Sought: a crystal among 13 films with (11-20) faces whose electron affinity is 1.1 eV, within 0.1 eV. The electron affinity is obtained with HSE06 in VASP 6.6.1, for one candidate at a time. Relaxation of the crystal structures had been carried out with PBEsol in advance.

Values of the band gap from earlier calculations are given below for all candidates.

| candidate | crystal structure | film | band gap (eV) |
|---|---|---|---|
| KScO2(11-20) | R-3m | 8.0 Å | 3.5 |
| LiInTe2(11-20) | P3m1 | 11.3 Å | 1.7 |
| Al2GaSb3(11-20) | P3m1 | 6.5 Å | 0.5 |
| NaSnN(11-20) | P6_3mc | 8.3 Å | 1.2 |
| ScInSeS(11-20) | – | 7 Å, Se at the surface | 1.8 |
| Al2BiAs(11-20) | R3m | 8.5 Å | 1.2 |
| Sc2InCu3O6(11-20) | – | 10 Å, In at the surface | 2.0 |
| InTlS2(11-20) | R-3m | 5.8 Å | 1.7 |
| GaTlAsP(11-20) | R3m | 4.1 Å | 1.9 |
| Al3AsP2(11-20) | P3m1 | 3.9 Å | 2.9 |
| CsKZn2P2(11-20) | – | 8 Å, Cs at the surface | 2.0 |
| Mg4TeSeS2(11-20) | P3m1 | 10.5 Å | 3.2 |
| Cd2TeS(11-20) | P3m1 | 4.3 Å | 3.2 |

For films with (11-20) faces, earlier results indicate that the electron affinity mostly falls as the band gap rises. Candidates were therefore chosen on this basis.

For the first candidate, GaTlAsP(11-20), a value of 3.7 eV is found. The last value lies above the target. Moving to a larger band gap, KScO2(11-20) (3.5 eV) is calculated, and 1.1 eV is obtained. The target of 1.1 eV is matched within the tolerance by this crystal, and the search was closed after two runs.